### Searching crystals of space group Cmmm that contain sulfur for a chosen Young's modulus

Which of 13 crystals of space group Cmmm that contain sulfur has a Young's modulus of 119 GPa, within 4 GPa? To find out, we calculate the Young's modulus with PET-OMAD-S in UPET, one candidate at a time.

Earlier calculations already give the volume per atom of each candidate, as listed below.

| candidate | volume per atom (Å³) |
|---|---|
| W2MoS3O6 | 18.171 |
| Mg2SnPbS4 | 21.533 |
| Pb3SeS2 | 26.647 |
| W2MoS9 | 26.986 |
| W2MoS8O | 25.865 |
| NaBiS2 | 23.359 |
| Sn4TeSeS2 | 26.293 |
| W2MoS6O3 | 22.512 |
| Mg4TeSeS2 | 20.287 |
| Ta2MoS8 | 24.736 |
| TaNbW2S8 | 18.848 |
| Cd4TeSeS2 | 22.291 |
| HfWS4 | 19.897 |

Among crystals of space group Cmmm that contain sulfur, a larger volume per atom has mostly gone together with a lower Young's modulus in earlier results. That helps decide which candidate to try.

The first candidate is W2MoS8O, with a Young's modulus of 101 GPa.

Since the value falls short, we look for a smaller volume per atom and choose Ta2MoS8, with 24.736 Å³. Its result is 81 GPa.

So Ta2MoS8 went the wrong way. The rule of thumb does not always hold, and the volume per atom is only part of the picture. Since the value falls short, we look for a smaller volume per atom and choose Mg2SnPbS4, with 21.533 Å³. Its result is 74 GPa.

The result for Mg2SnPbS4 moved away from the target, against the rule of thumb, so the volume per atom is not all that counts. The search goes on. Since the value falls short, we look for a smaller volume per atom and choose TaNbW2S8, with 18.848 Å³. Its result is 119 GPa.

This crystal fits the target of 119 GPa, and the search ends here.